There are 12 crystals that contain copper to choose from. We want one whose band gap is 0.622 eV, to within 0.060 eV. The band gap is calculated for each candidate in turn, with FLEUR at the WC level. We did not relax the structures again here. They had already been relaxed with HSE06.

Known values of mean atomic mass for the candidates:

```
candidate           mean atomic mass (u)
Al2CuAsTe2 (I-4m2)                    75
Ga3CuP2S2 (P-4m2)                     50
Ga3CuP2Se2 (P-4m2)                    62
AlCuO2 (P6_3/mmc)                     31
AlCuO2 (R-3m)                         31
Ga3CuP2Te2 (P-4m2)                    74
ScCuS2 (I-42d)                        43
GaInCu2S4 (I-4)                       55
AlCuS2 (P6_3/mmc)                     39
Sc2CuAgS4 (I-4)                       49
AlCuTe2 (I-42d)                       86
Al2CuAsSe2 (I-4m2)                    58
```

For crystals that contain copper, earlier results link mean atomic mass and band gap. As the mean atomic mass rises, the band gap usually falls. The choice follows that link.

Candidate 1 is Ga3CuP2Se2. It gives 0.329 eV. The value falls short. GaInCu2S4 has a lower mean atomic mass, namely 55 u. We calculate it and get 0.354 eV. The result is below the target. The next candidate should have a lower mean atomic mass. We take Sc2CuAgS4, whose mean atomic mass is 49 u, and get 1.343 eV. A linear estimate from the last two points suggests a mean atomic mass near 53 u. The closest remaining crystal is Ga3CuP2S2, at 50 u. The result is 0.585 eV. The result is close enough to the target. So this crystal is the one we wanted.